This section looks for the thickness of a film with (001) faces that gives HfO2 (I4_1/amd) a minimum direct gap of 4.08 eV, within 0.02 eV. All runs use PBEsol in GPAW. Calculations are available only at 5.2, 7.8, 10.5 and 13.1 Å.

At 10.5 Å, the first run gives 3.71 eV. The target is higher than this. To learn which way to go, a second run is made at 7.8 Å. It yields 3.83 eV. The last step went the right way but not far enough. The next run is at 5.2 Å, further on. It gives 4.08 eV. This value is close enough to the target. The search is complete.